We search 15 crystals of three elements for one whose maximum zone-centre phonon frequency without LO shift equals 173.0 cm⁻¹ within 10.0 cm⁻¹. Each candidate requires a calculation with r2SCAN, carried out in GPAW 26.7.0. The following table gives the volume per atom of the candidates, as obtained in earlier calculations.

```
candidate     structure  volume per atom (Å³)
Ag3SI                R3                23.693
Al2CoPt         Heusler                13.198
BaIn2P2        P6_3/mmc                28.149
Zn2TeS              R3m                23.722
Sc3SnC            Pm-3m                18.522
MgZnSe2            R-3m                19.677
CdHg2Te3           P3m1                35.361
AlInAs2           P-3m1                20.689
HgZnTe2            P3m1                31.760
InCuSe2           P-4m2                24.613
Ca2FeH6           Fm-3m                 9.488
Zn4TeSe3          P-43m                23.978
MgNiBi     half-Heusler                19.852
AlIn2As3          I-4m2                26.391
GaAlAs2           P-4m2                22.927
```

Earlier results for crystals of three elements show that those with a larger volume per atom mostly have a lower maximum zone-centre phonon frequency without LO shift. This guides the choice of the next candidate. Starting with Zn2TeS, the maximum zone-centre phonon frequency without LO shift is found to be 299.4 cm⁻¹. This is too high, so a crystal with a larger volume per atom is chosen next: AlIn2As3, with a volume per atom of 26.391 Å³. It gives 350.3 cm⁻¹. The result for AlIn2As3 moved away from the target, against the rule of thumb, so the volume per atom is not all that counts. The search continues. Since the value lies above the target, BaIn2P2 follows, with its larger volume per atom of 28.149 Å³. It yields 270.4 cm⁻¹. A linear estimate from the last two results suggests a volume per atom of about 30.292 Å³. The closest remaining candidate is HgZnTe2, at 31.760 Å³, which yields 169.7 cm⁻¹. The result falls within the tolerance, and the search among the crystals stops here after four runs.